## Biaxial strain in the (100) plane as a means of setting the volume per atom of Ti2Mo2CN (I-4m2)

This page records a search for the biaxial strain in the (100) plane that brings the volume per atom of Ti2Mo2CN (I-4m2) to 12.451 Å³ (tolerance 0.030 Å³), using r2SCAN as implemented in the unnamed code. Runs can be carried out at -1.2, 0, +1.2 and +2.4 % and at no other settings.

At 0 %, the initial calculation yields 12.647 Å³.

The result up to this point is too high. Given that stretching a crystal usually gives it more volume, the setting −1.2 % is taken next, and it gives 12.464 Å³. This agrees with the target of 12.451 Å³ within the tolerance, and the search ends after two runs.